We want to find the shear strain between [001] and [110] at which Li4Br3Cl (Pm-3m) has a band gap of 5.065 eV, within 0.005 eV. To find it, we use calculations with PBE, carried out in CP2K. Calculations are available only at the following settings: 0, +1.12, +2.25 and +3.38 %.

We start at +3.38 % and obtain 5.028 eV. Since the first run already sat at one end of the range of settings and its value was too low, the remaining candidates all lie on one side of it. Of these, +1.12 % comes next, and it gives 5.102 eV.

If we draw a straight line through the last two results, it meets the target near +2.2 %. We run at +2.25 %, the closest setting available, and obtain 5.066 eV. This lies close enough to the target, and we stop here.